For TaNbC2 (R-3m), I searched for the strain along [1-100] under uniaxial stress that sets its density to 11.35 g/cm³, within 0.01 g/cm³, using PBEsol in the unnamed plane-wave code. I could only run the calculations at -2.25, -1.5, -0.75 and 0 %, so the answer has to come from those settings.

I began with 0 %, which gives 11.26 g/cm³. So far the value was too low. It is well established that stretching a crystal usually lowers its density, so the next setting to try was -0.75 %, and it gave 11.30 g/cm³. By a straight line through the last two points, the target should lie around -1.69 %. At -1.5 %, the nearest setting, the result is 11.35 g/cm³. Since this is within the tolerance, there was no need for another run.